Which pressure gives KZnF3 (cubic perovskite) a band gap of 4.36 eV, to within 0.02 eV? PBE+D3(BJ) runs in SIESTA settle this. Only the settings 0, 3, 6 and 12 GPa are available for runs.

First run: 3 GPa, giving 4.27 eV.

The value is below the target, but one run cannot show the direction. At 6 GPa the result is 4.36 eV.

That is within the tolerance. The search stops here, after two runs.